### Search over the strain along [001] under uniaxial stress for a target volume per atom of NaFeP2S7 (C2)

Using PBE in VASP, we searched for the strain along [001] under uniaxial stress at which the volume per atom of NaFeP2S7 (C2) came to 24.40 Å³, within 0.01 Å³. The only settings at which runs could be carried out were 0, +0.5, +1 and +1.5 %.

A first run was made at +0.5 %. It gave 24.23 Å³. At this point the value was too low. From physics, stretching a crystal usually gives it more volume. Following this, +1 % was run next and gave 24.31 Å³. A straight line through the last two runs reached the target at about +1.56 %. The nearest available setting was +1.5 %, which gave 24.40 Å³. This met the target of 24.40 Å³ within the tolerance, so the search was complete.

Every calculation mentioned so far is shown in the table below, listed in the order in which it was run.

```
strain (%),volume per atom (Å³)
0.5,24.23
1,24.31
1.5,24.40
```